**Finding the biaxial strain in the (010) plane that gives AlGaSbP (Pmm2) the wanted mean nearest-neighbour distance**

At which biaxial strain in the (010) plane does the mean nearest-neighbour distance of AlGaSbP (Pmm2) reach 2.4600 Å, within 0.0020 Å? I ran r2SCAN calculations in the unnamed code to find out. The settings we could run are -2, -1, 0, +1 and +2 %. Nothing in between was computed.

Starting point 0 %, result 2.4695 Å.
Stretching a crystal usually moves its atoms apart. Given that the value is too high, -1 % is the sensible next setting, and it gives 2.4606 Å.
Done. At -1 % the result is 2.4606 Å, within range of 2.4600 Å, after two runs.